The question addressed here is what biaxial strain in the (001) plane gives NaLiCl2 (P4/mmm) a band gap of 5.673 eV, within 0.010 eV. It is answered by a sequence of PBE calculations in VASP 6.6.1. Calculations are available only at the following settings: -4.5, -3, -1.5 and 0 %.

The search begins at -3 %, where the result is 5.587 eV. The value is too low, and one run alone does not indicate how the setting should change. A second calculation at -1.5 % yields 5.507 eV. Linear estimation from the two latest results suggests a setting of about -4.6 %. The nearest one available, -4.5 %, returns 5.673 eV. This value meets the target of 5.673 eV within the tolerance, which concludes the search.

The runs described above are listed below in the order in which they were carried out.

| strain (%) | band gap (eV) |
|---|---|
| -3 | 5.587 |
| -1.5 | 5.507 |
| -4.5 | 5.673 |